For YAl4GaN6 (Cm), the aim is a band gap of 3.660 eV, within 0.020 eV, and the quantity to be varied is the biaxial strain in the (100) plane. The calculations were carried out at the HSE06@PBE level in GPAW 26.7.0. Before these calculations, the structures were relaxed using PBEsol. Calculations are, however, available only at 0, +1.5, +3 and +4.5 %, so the answer must be drawn from these settings alone.

We begin at 0 %, which gives 4.047 eV. At the extreme setting tried first, the value came out too high. This leaves only the settings on one side of it, and of these +1.5 % is the next to be tried, yielding 3.846 eV.

Taking the last two results to lie on a straight line gives an estimate of about +2.9 %, and the run is made at the nearest available setting, +3 %. It gives 3.654 eV. As this is within the tolerance of the target, the search is complete, having required three runs in all.